Our task is to find the strain along [001] under uniaxial stress at which ZnS (zinc blende) has a uniaxial stress of −0.856 GPa, within 0.080 GPa. We shall do this by running Stillinger-Weber calculations in LAMMPS. You cannot pick any setting you like, though. A run can be carried out at -1.6, -0.8, +0.8 and +1.6 % only.

We begin at +1.6 %, which gives 0.831 GPa. With the value currently too high, we can use the fact that more stretching needs more tensile stress. This points us to −0.8 %, which gives −0.427 GPa. A straight line through the last two runs reaches the target at about −1.62 %. The nearest setting available is −1.6 %, which gives −0.863 GPa. That is close enough to the target of −0.856 GPa, and we can stop.